Which of 13 crystals of space group Pm has an effective hole mass of 0.7 mₑ, within 0.1 mₑ? To find out, we run PBEsol calculations in VASP 6.6.1, one candidate per run. Just so it's clear where the structures come from, they had been relaxed with PBE beforehand, not with the method used for these values. From earlier calculations we already know the band gap of each candidate:

```
candidate    band gap (eV)
Al2GaInN4             1.54
Al12SbAs9P2           1.17
Mg3Cd5O8              0.54
Zr2As3PS12            0.91
Be2Al3GaO8            3.66
AlGa4In3P8            0.93
ZrHfSi2O8             4.17
HfSi4GeN8             2.67
Be2AlGa3O8            2.87
Al2InBN4              1.96
Si7SnC8               1.40
YAl2InN4              1.02
Si13Ge3               0.46
```

Earlier results for crystals of space group Pm show that those with a larger band gap mostly have a larger effective hole mass, so we use that to choose.

The search opens with HfSi4GeN8, with an effective hole mass of 1.2 mₑ.

That is too high, so a crystal with a smaller band gap comes next: Al2InBN4, with a band gap of 1.96 eV. It gives 0.6 mₑ.

So this is the crystal we were looking for.